Which strain along [010] under uniaxial stress puts the density of Ta2WC3 (C2/m) at 15.121 g/cm³, within 0.020 g/cm³? Calculations with PBEsol in the unnamed plane-wave code settle it. Runs are only available at -2.4, -1.2, 0, +1.2 and +2.4 %.

At 0 % the result is 15.055 g/cm³. Since stretching a crystal usually lowers its density and the value so far is too low, −2.4 % is the next setting to try. It gives 15.207 g/cm³. The last two runs, joined by a straight line, put the target near −1.0 %. The closest available, −1.2 %, gives 15.130 g/cm³. That is within the tolerance, so the search stops here.

Every run above is in the table below, in the order it was made.

| strain (%) | density (g/cm³) |
|---|---|
| 0 | 15.055 |
| −2.4 | 15.207 |
| −1.2 | 15.130 |